The aim is to find, among 10 crystals that contain hafnium, one with a longitudinal speed of sound of 7.8 km/s, within 0.1 km/s. Candidates are calculated one by one with PET-OMat-S in UPET. Known values of mean atomic mass for the candidates:

```
candidate           mean atomic mass (u)
HfMn3Fe3SiGe5 (P2)                 69.39
ZrHfNbN3 (I4mm)                    67.44
HfTaW2Si4 (Pm)                    104.93
HfMnNi2O6 (R3)                     44.68
HfTi4N5 (Immm)                     44.00
HfSi5SnC5 (P3m1)                   41.47
Hf2CrN3 (P-3m1)                    75.17
ZrHf5N6 (P-3m1)                    88.98
HfTaNb2N4 (C2/m)                   75.16
ZrHfTaNbO8 (Cmm2)                  55.96
```

For crystals that contain hafnium, previous results link a higher mean atomic mass to a lower longitudinal speed of sound in most cases, which informs the next choice.

Run 1 is ZrHf5N6. Its longitudinal speed of sound is 5.8 km/s. This is too low, so the next candidate has a lower mean atomic mass: HfSi5SnC5, with 41.47 u. It gives 7.8 km/s. This is the crystal sought, and the search ends.